Target change in volume per atom for AlBSbN (Pmm2): search over pressure

Task: find the pressure at which the change in volume per atom of AlBSbN (Pmm2) reaches −5.3 %, within 0.3 %. Each run calculates the change in volume per atom with LDA in SIESTA 5.4.2. Each run must use one of the following settings: 3, 6, 9 and 12 GPa.

Run 1 at 3 GPa: −3.0 %.

The first run used an end of the available range and gave a value above the target. Only settings on one side remain, so 9 GPa is run next. It gives −7.4 %.

The linear estimate from the last two runs is about 6.1 GPa. The next run uses the nearest available setting, 6 GPa, and gives −5.4 %.

The result lies within the tolerance of the target, and the search stops after three runs.